**Searching among crystals that contain sulfur for a target band gap**

The question in this part is which of 12 crystals that contain sulfur has a band gap of 3.34 eV, within 0.09 eV, where the band gap is calculated for one candidate at a time with AM05 in Elk. All calculations were done on structures that had previously been relaxed with PBEsol. For each candidate, the mean atomic mass is already known, as shown in the table below.

| candidate | structure | mean atomic mass (u) |
|---|---|---|
| ZnS | zinc blende | 48.72 |
| HgS | P6_3mc | 116.33 |
| MgZnSeS | P3m1 | 50.18 |
| Li2S | antifluorite | 15.31 |
| ZrS | rock salt | 61.64 |
| LaS | rock salt | 85.48 |
| HfSnSO | P3m1 | 86.31 |
| Y2S3 | P-3m1 | 54.80 |
| ZnCd3SeS3 | R3m | 72.22 |
| ZnCd2SeS2 | P3m1 | 72.22 |
| Cd4Se3S | P-43m | 89.83 |
| MgPbS2 | Pmmn | 73.91 |

Previous results for crystals that contain sulfur reveal a tendency for a higher mean atomic mass to accompany a smaller band gap, and the candidates were chosen with this in mind.

1. The search begins with HgS, for which the calculation gives 0.00 eV.
2. The value is below the target, so the search moves to a candidate with a lower mean atomic mass. This is ZnS, whose mean atomic mass is 48.72 u, and it gives 2.21 eV.
3. As this is too low, a crystal with a lower mean atomic mass was needed, so Li2S (mean atomic mass of 15.31 u) came next and gave 3.32 eV.

This value is sufficiently close to the target, so this crystal is the one the search was aiming for.